Finding the strain along [0001] under uniaxial stress that gives Ga4SiPb (R3m) a chosen transverse strain

Calculations with PBEsol in VASP seek the strain along [0001] under uniaxial stress at which the transverse strain of Ga4SiPb (R3m) equals 0.823 %, within 0.080 %. Calculations are available only at -2, -1, +1 and +2 %.

The first run, at +2 %, gives -0.698 %. The result so far was too low. Since a crystal that is stretched in one direction usually shrinks across it, the next run used -1 %. It gave 0.388 %.

A linear estimate from the last two runs puts the target near -2.2 %. The closest setting is -2 %, which gives 0.812 %. The value is within the tolerance of the target, so the search stopped.

The table below lists all runs described above, in the order in which they were made.

| strain (%) | transverse strain (%) |
|---|---|
| 2 | -0.698 |
| -1 | 0.388 |
| -2 | 0.812 |